This part looks for a crystal among 10 crystals that contain arsenic whose shear modulus is 131.18 GPa, with a tolerance of 2.00 GPa. Candidates are calculated one after the other with PET-OMat-S, using UPET. For each candidate, the mean nearest-neighbour distance has been calculated before, and the values are given in the table below.

| candidate | structure | mean nearest-neighbour distance (Å) |
|---|---|---|
| Co3NiSb3As5 | Pm | 2.405 |
| CaFe2AsP | I4mm | 2.397 |
| Ga2In3As3P2 | Imm2 | 2.503 |
| CoPdAs | Pnma | 2.386 |
| AlFe6AsN2 | I-42m | 2.012 |
| In5Sb3As2 | R3m | 2.766 |
| PdAs2 | C2/c | 2.463 |
| CdPbAsP | Cc | 2.633 |
| B8SbAsP6 | Amm2 | 1.986 |
| Al4SbAs3 | P3m1 | 2.510 |

For crystals that contain arsenic, previous calculations suggest that a larger mean nearest-neighbour distance usually goes together with a smaller value of the shear modulus. The search made use of this trend.

The first calculation is for PdAs2 and gives 33.31 GPa. The value is too low. The next choice is therefore B8SbAsP6, which has a smaller mean nearest-neighbour distance of 1.986 Å, and its result is 130.44 GPa. The result is within the tolerance, which means this crystal is the answer, found after two runs.